### Determination of the biaxial strain in the (001) plane at which SnO2 (rutile) attains a given density

At what biaxial strain in the (001) plane does the density of SnO2 (rutile) come to 6.70 g/cm³? A result within 0.03 g/cm³ is accepted, and each run is made with PW91 in SIESTA 5.4.2. Only a limited set of settings is available for the calculations, namely -3, -1.5, 0, +1.5 and +3 %.

First, the calculation is carried out at −1.5 %. The result is 6.56 g/cm³. It is known that stretching a crystal usually lowers its density. With the current value too low, the setting is therefore moved to −3 %, and 6.68 g/cm³ is obtained. The required value, 6.70 g/cm³, is reproduced within the tolerance, and the search is concluded.